I looked for the share of Se replaced by Te at which In4Se3S (single layer) has a band gap of 1.31 eV, allowing 0.02 eV either way, and used revPBE+D3(BJ) in GPAW for every run. Before these calculations, the crystal structures were relaxed with r2SCAN. Runs can be done at 0, 33.3, 66.7 and 100 % and at no other setting.

At 0 %, the first run gave 1.65 eV. Starting from the extreme setting gave a result above the target, so there was only one direction left to go. I moved to 66.7 %, and the result was 1.42 eV. Drawing a straight line through the last two results, I expected the target near 99 %. The closest setting I could use was 100 %, which gave 1.30 eV. Since this lies within the tolerance, no further runs were needed. The search took three runs in total.